We had 14 crystals of space group C2/m that contain tin and wanted one with a density of 3.38 g/cm³, give or take 0.10 g/cm³. Each candidate took its own LDA calculation in CP2K, one after the other. We already had the mean atomic mass for each candidate, as the table below shows.

| candidate | mean atomic mass (u) |
|---|---|
| TiSn4S10 | 56 |
| GeSn2Se4 | 89 |
| Sn7TeSe6 | 102 |
| AlInCu2Sn2O8 | 45 |
| Ni3Sn2Bi2 | 119 |
| TiSnSe4 | 80 |
| Sn6Te5Se | 119 |
| Sn2OF2 | 58 |
| SiSnC | 53 |
| Na2CdSnSe4 | 74 |
| CdSn3O4 | 67 |
| Si5Sn | 43 |
| SiSn | 73 |
| GeSnBi4Te8 | 146 |

The choice was guided by earlier results for crystals of space group C2/m that contain tin, where those with a higher mean atomic mass mostly also had a higher density. Our first calculation was for Na2CdSnSe4 and gave a density of 5.33 g/cm³. To bring the value down, the next pick had a lower mean atomic mass. It was Si5Sn, whose mean atomic mass was 43 u, and the result was 3.34 g/cm³. Si5Sn met the target with 3.34 g/cm³, after two runs.